# Locating a target mean nearest-neighbour distance within a set of crystals that contain niobium

To find a crystal among 13 crystals that contain niobium with a mean nearest-neighbour distance of 2.7630 Å (within 0.0300 Å), candidates were calculated one after another at the vdW-DF-cx level using SIESTA 5.4.2.

The following table lists the mean atomic mass, already known, for each of the candidates.

```
candidate           mean atomic mass (u)
TaNbN2 (P-6m2)                      75.5
HfNb3N4 (C2/m)                      64.2
TaNbO5 (Cmcm)                       50.6
ZrNbCN (P4/mmm)                     52.5
NbW (Cmmm)                         138.4
BaNb2PbO6 (Fm-3m)                   62.6
LiNbO2 (P6_3/mmc)                   33.0
NbSiSnC (Pmm2)                      62.9
NbMo2Te4Se2 (P3m1)                 105.9
NbAs (WC type)                      83.9
NbC (rock salt)                     52.5
TaNbW2 (Pmmm)                      160.4
NbSi2 (I4/mmm)                      49.7
```

Earlier results for crystals that contain niobium show that those with a higher mean atomic mass mostly have a larger mean nearest-neighbour distance. This guides the choice among the candidates.

We began with LiNbO2, whose mean nearest-neighbour distance comes out as 2.1248 Å. As the result is too low, NbMo2Te4Se2 was taken next because of its higher mean atomic mass, 105.9 u, and it gives 2.6989 Å. Being too low, this led us to a candidate with a higher mean atomic mass, namely NbW (138.4 u), for which the calculation gives 2.7790 Å. The search therefore ends with this crystal, which is the one that was sought.